### Screening crystals of space group Pmm2 that contain molybdenum for a prescribed density

A crystal with a density of 9.1 g/cm³ within 0.5 g/cm³ is sought among 12 crystals of space group Pmm2 that contain molybdenum. The calculations, performed one candidate at a time, employ MACE-MPA-0 in MACE.

The following table gives the known mean atomic mass for all candidates.

| candidate | mean atomic mass (u) |
|---|---|
| TiAl4Co2Mo | 46.2 |
| PtRhMo2 | 122.5 |
| Ta2WMoP4 | 95.7 |
| VMoN2 | 43.7 |
| CrNi6Mo | 62.5 |
| ZrHf2MoN4 | 75.0 |
| PtIrWMo | 166.8 |
| Pt2WMo | 167.5 |
| NbMoN2 | 54.2 |
| NbMoSiC | 57.2 |
| TiMoSnC | 68.6 |
| TaMoN2 | 76.2 |

The choice of the next candidate is informed by earlier results for crystals of space group Pmm2 that contain molybdenum, in which the density tends to be higher where the mean atomic mass is higher.

The search starts with TaMoN2, which gives 12.1 g/cm³. With the result too high, TiAl4Co2Mo is selected for its lower mean atomic mass (46.2 u). Its calculated value is 5.4 g/cm³. A linear estimate from the two most recent results suggests a mean atomic mass of approximately 62.8 u. The nearest remaining candidate is CrNi6Mo, with 62.5 u, which yields 9.0 g/cm³. Accordingly, this is the crystal in question, and the search ends here.